**Finding the strain along [0001] under uniaxial stress at which SiC (wurtzite) reaches a wanted maximum zone-centre phonon frequency without LO shift**

Problem: at which strain along [0001] under uniaxial stress does the maximum zone-centre phonon frequency without LO shift of SiC (wurtzite) reach 791.2 cm⁻¹, within 4.0 cm⁻¹? I answer this with PBEsol calculations in VASP. Runs are only possible at -2.4, -1.2, 0, +1.2 and +2.4 %.

A first run at +1.2 % yields 807.4 cm⁻¹. This is too high, and one run does not tell me which way to go, so I try -1.2 %. It gives 844.4 cm⁻¹. The straight line through the last two runs crosses the target at about +2.3 %. I therefore calculate at +2.4 %, the nearest setting, which yields 790.2 cm⁻¹. With this I have met the target of 791.2 cm⁻¹ after three runs.